Matching a set formation energy within a group of crystals of space group Amm2

The search looks among 11 crystals of space group Amm2 for one with a formation energy of −0.64 eV/atom, within 0.10 eV/atom. Each candidate is calculated in turn with PBE in GPAW 26.7.0. Earlier calculations give the mean nearest-neighbour distance of each candidate. The table below lists them.

```
candidate    mean nearest-neighbour distance (Å)
WMoSi2Ge2                                  2.648
CoNiCu4Sn2                                 2.579
Ba3ZrTiSnO9                                2.204
Mn3FeRu2As3                                2.478
CaZrGa2Pb2                                 2.942
ZrHfSO3                                    2.186
Zn3CdO4                                    2.008
CaSn2PbO6                                  2.106
NiPt2Ge2                                   2.502
Ta3Nb3Zn4                                  2.549
CaTi2PbO6                                  1.969
```

For crystals of space group Amm2, earlier results link a larger mean nearest-neighbour distance with a higher formation energy in most cases. The choice of the next candidate followed this rule.

1. The search begins with CoNiCu4Sn2, which gives 0.00 eV/atom.
2. The result is too high. The next crystal, Mn3FeRu2As3, has a smaller mean nearest-neighbour distance of 2.478 Å. It yields −0.17 eV/atom.
3. A straight line through the two latest results points to a mean nearest-neighbour distance near 2.199 Å. Ba3ZrTiSnO9 has a mean nearest-neighbour distance of 2.204 Å, the closest among those left. The result is −2.84 eV/atom.

Of the values computed in three runs, the one for Mn3FeRu2As3 (−0.17 eV/atom) came closest. By those results and the search rule, the wanted crystal should have a mean nearest-neighbour distance between 2.204 Å and 2.478 Å. No untried candidate falls there, so the search ends without a result.